## Adjustment of biaxial strain in the (001) plane to obtain a given strain normal to the plane in Mn3Al (I4/mmm)

For Mn3Al (I4/mmm), the biaxial strain in the (001) plane is sought at which the strain normal to the plane equals 1.67 %, with a tolerance of 0.30 %. The values are obtained from calculations with PBEsol in Quantum ESPRESSO. The set of permitted settings comprises -2, -1, +1 and +2 % and nothing beyond these.

The first run, at +1 %, gives −1.69 %. It is known that a crystal that is stretched in a plane usually gets thinner across it. As the value at this stage is too low, the search proceeds to −1 %, which gives 1.63 %. The target is thereby reached within the tolerance, and the search closes after two runs.